At which biaxial strain in the (001) plane does the density of MnNiO2 (P2/m) reach 6.022 g/cm³, within 0.010 g/cm³? PBE calculations in VASP 6.6.1 answer this. The entries for this crystal cover -3, -1.5, 0, +1.5 and +3 % and no other settings.

At +3 %, the starting point, the result is 5.875 g/cm³.

The current result is too low, and stretching a crystal usually lowers its density. The search therefore moves to 0 %. This gives 6.025 g/cm³.

The result lies within the tolerance, and the search stops here.